Goal: pick, from 9 films that contain ruthenium, a crystal with a work function of 4.76 eV within 0.02 eV. The work function comes from PBEsol runs in the unnamed plane-wave code, one candidate at a time. For each candidate, the mean nearest-neighbour distance is known from earlier calculations and appears in the following table.

\begin{tabular}{lrrr}
\hline
candidate & crystal structure & film & mean nearest-neighbour distance (Å) \\
\hline
Ni2PtRu3(100) & Pmma & 3.7 Å & 2.435 \\
RuB2(100) & – & 10 Å, Ru at the surface & 1.896 \\
RuO2(110) & rutile & 9.5 Å & 1.913 \\
TiAlCoRu(110) & F-43m & 8.3 Å & 2.463 \\
CoIr2Ru(010) & Cm & 6.7 Å & 2.517 \\
Al4CoNiRu2(100) & I4/mmm & 10.4 Å & 2.475 \\
Fe2Ru5B14(100) & – & 10 Å, Fe at the surface & 1.872 \\
Co2Ru5B14(100) & – & 10 Å, Co at the surface & 1.875 \\
Ir2Ru5B14(100) & – & 10 Å, Ir at the surface & 1.896 \\
\hline
\end{tabular}

Earlier results show a trend within films that contain ruthenium. A larger mean nearest-neighbour distance mostly comes with a smaller work function, which points to the next candidate. The first candidate is Ni2PtRu3(100), with a work function of 5.17 eV. Too high. The next choice is CoIr2Ru(010), with a larger mean nearest-neighbour distance of 2.517 Å, and it returns 4.77 eV. The target of 4.76 eV is met by CoIr2Ru(010) at 4.77 eV. The search takes two runs.